Goal: find which of 12 crystals that contain zinc has a longitudinal speed of sound of 4.97 km/s, within 0.08 km/s. Candidates are calculated one at a time with PBEsol in SIESTA.

Known mean atomic masses of the candidates:

| candidate | structure | mean atomic mass (u) |
|---|---|---|
| MgZn2CdO4 | P3m1 | 41.43 |
| ZnS | zinc blende | 48.72 |
| ZnCuS4 | P2_1/c | 42.86 |
| Zn2TeS | P3m1 | 72.60 |
| ZnHgSe2 | Cm | 105.98 |
| MgZnO2 | P4/mmm | 30.42 |
| ZnCd3S4 | P-43m | 66.36 |
| ZnAlAsS | R3m | 49.84 |
| ZnCoSeO | P3m1 | 54.82 |
| Lu2ZnS4 | spinel | 77.65 |
| ZnPb3S4 | Pm-3m | 101.90 |
| Zn4WO7 | F-43m | 46.45 |

Among crystals that contain zinc, a higher mean atomic mass has mostly gone with a lower longitudinal speed of sound in earlier results, and the choice follows this.

Zn2TeS comes first and gives 4.34 km/s.

This is too low, so next is a crystal with a lower mean atomic mass: ZnCd3S4, with 66.36 u. It gives 4.58 km/s.

Linear estimate from the last two results: mean atomic mass about 56.22 u. Nearest remaining: ZnCoSeO, with 54.82 u, giving 4.29 km/s.

ZnCoSeO goes against the expected trend and lands further from the target, so more than mean atomic mass matters here. The search continues. Since the value is too low, we pick MgZn2CdO4, whose mean atomic mass is lower at 41.43 u. The result is 5.68 km/s.

A linear estimate from the last two results places the target near a mean atomic mass of 48.27 u. The closest remaining candidate is ZnS, at 48.72 u, which gives 4.93 km/s.

That matches the target of 4.97 km/s, so this crystal is the one sought. The search ends after five runs.